The volume per atom of Fe3NiB4 (Imm2) is to be brought to 7.96 Å³, within 0.01 Å³, by choosing the biaxial strain in the (010) plane. Each run is a PBEsol calculation in VASP. Restrict the search to -1.2, 0, +1.2 and +2.4 %, since these are the only settings at which runs can be carried out.

The first run, at 0 %, gives 7.77 Å³. So far the result is too low, and stretching a crystal usually gives it more volume. This points to +1.2 %, where we obtain 7.86 Å³. A linear estimate from the last two runs puts the target near +2.5 %. We take the closest setting, +2.4 %, and obtain 7.96 Å³. This is within the tolerance of the target, so the search ends here.